The aim was to identify which of 13 films that contain phosphorus had a band gap of 0.38 eV within 0.05 eV. Candidates were calculated one after the other with AM05 in SIESTA 5.4.2. The mean nearest-neighbour distance of each candidate, known from earlier calculations, is listed below.

```
candidate,crystal structure,film,mean nearest-neighbour distance (Å)
GaIn4As4P(100),I-4m2,6.3 Å,2.579
InP(110),–,"8 Å, In at the surface",2.626
AlP(11-20),wurtzite,5.8 Å,2.347
TaP4(101),P4/mmm,5.4 Å,2.287
AlInP2(110),–,"8 Å, Al at the surface",2.489
Cd2Si2AsP3(11-20),–,"8 Å, As at the surface",2.311
CdSiP2(11-20),–,"8 Å, P at the surface",2.285
Cd2Si2SbP3(11-20),–,"8 Å, Sb at the surface",2.337
GaInP2(110),–,"8 Å, Ga at the surface",2.515
ZnP2(001),–,"14 Å, P at the surface",2.233
YInP2(110),–,"8 Å, Y at the surface",2.617
CrPdSbP(10-10),–,"7 Å, P at the surface",2.499
Zn3SbP5(001),–,"14 Å, Sb at the surface",2.265
```

Earlier results for films that contain phosphorus showed that those with a larger mean nearest-neighbour distance mostly had a smaller band gap. This trend guided the choice of candidates. The search started with Zn3SbP5(001) and obtained 1.29 eV. The value lay above the target, and the search moved to a larger mean nearest-neighbour distance. The candidate CrPdSbP(10-10), with a mean nearest-neighbour distance of 2.499 Å, gave 0.00 eV. The value lay below the target, and the search moved to a smaller mean nearest-neighbour distance. The candidate Cd2Si2SbP3(11-20), with a mean nearest-neighbour distance of 2.337 Å, gave 0.40 eV. This crystal was therefore identified as the one sought, and the search ended after three runs.